## Minimum direct gap of Si5GeN8 (I-4) as a function of biaxial strain in the (100) plane

The biaxial strain in the (100) plane is sought at which the minimum direct gap of Si5GeN8 (I-4) comes to 3.525 eV, to within 0.010 eV. Runs use PBE with VASP 6.6.1. Calculations are available only at 0, +0.75, +1.5 and +2.25 %.

Starting at 0 %, the run gives 3.681 eV.

A value above the target at the end of the range leaves only one direction open. The run with +1.5 % comes next and gives 3.518 eV. The result lies within the tolerance, and the search stops here.